## Selecting from crystals that contain rhodium by elastic constant C44

The task is to find, among 13 crystals that contain rhodium, a crystal with an elastic constant C44 of 35 GPa, within 3 GPa. The elastic constant C44 is computed for one candidate after another, using PET-OMat-S in UPET 0.3.1.

The table lists the volume per atom of each candidate. These values come from earlier calculations.

| candidate | volume per atom (Å³) |
|---|---|
| Co2NiRh (P4/mmm) | 11.75 |
| AlRh (NiAs type) | 14.22 |
| Y4MgScRh2 (R-3m) | 23.27 |
| NbCuRhRu (P4mm) | 14.59 |
| CuRhAs (P-62m) | 14.68 |
| ZrRh (CsCl type) | 17.88 |
| Al2CuRh (P4mm) | 14.00 |
| Mn2CoRhGe2 (P-6m2) | 13.33 |
| Al4NiRhRu2 (R-3m) | 13.12 |
| TiAlCoRh (P4mm) | 13.46 |
| NiRh5 (P-6m2) | 13.66 |
| YRhAs (I4_1md) | 20.25 |
| Zr2Rh3Mo (R-3m) | 17.02 |

We can use a trend found in earlier results for crystals that contain rhodium. In these crystals, the elastic constant C44 is mostly lower where the volume per atom is larger. That guides our choice.

First we take Y4MgScRh2. Its elastic constant C44 is 20 GPa.

We are below the target. We therefore move to a smaller volume per atom. The candidate YRhAs has 20.25 Å³ and gives 34 GPa.

This lies within the tolerance. The search therefore stops at this crystal.